## Band gap as a selection criterion within crystals that contain hafnium

The aim is to find, among 12 crystals that contain hafnium, a crystal whose band gap is 1.86 eV to within 0.20 eV. The band gap was computed with rSCAN in Quantum ESPRESSO, one candidate at a time. All structures were taken from an earlier relaxation with r2SCAN. The following table gives the known mean atomic mass of each candidate.

| candidate | structure | mean atomic mass (u) |
|---|---|---|
| HfWO5 | C2/m | 63 |
| Zr2HfSiO8 | Pm | 43 |
| HfNbCN | P4/mmm | 74 |
| Ba2HfTiO6 | P4/mmm | 60 |
| Ba3ZrHf2O9 | P4/mmm | 67 |
| Sr2HfTiO6 | Amm2 | 50 |
| Ba2HfTiO6 | P4mm | 60 |
| HfAl | P4/mmm | 103 |
| NaLaHfTiO6 | F-43m | 48 |
| Zr2Hf3TiN6 | C2/m | 71 |
| MgHfO3 | R3c | 50 |
| HfWN | Cm | 125 |

For crystals that contain hafnium, earlier results indicate that the band gap is mostly smaller where the mean atomic mass is higher. The choice of candidates follows this trend. We started with Ba2HfTiO6 (P4/mmm), which gives 2.80 eV. This is above the target, so we turned to Zr2Hf3TiN6, whose mean atomic mass of 71 u is higher. Its result is 0.00 eV. A straight line through the last two results puts the target at a mean atomic mass of about 64 u. Of the candidates left, HfWO5 comes nearest (63 u), and it gives 1.94 eV. The value for HfWO5, 1.94 eV, lies within the tolerance of the target, so the search stops here after three runs.